We determine the biaxial strain in the (001) plane at which MnCoNi6 (P4/mmm) attains a density of states near the Fermi level of 1.24 states/eV per atom to within 0.01 states/eV per atom, using PBE in the unnamed plane-wave code. No setting other than 0, +1.5, +3 and +4.5 % can be sampled.

Starting from 0 %, the calculation gives 1.14 states/eV per atom. The first run used a setting at one end of the available range and gave a value below the target, so only settings on one side remain. The next run, at +3 %, gives 1.20 states/eV per atom. Drawing a straight line through the last two results points to about +5.0 %. The run at +4.5 %, closest to this, gives 1.24 states/eV per atom. The search is complete after three runs, since this value matches the target within the tolerance.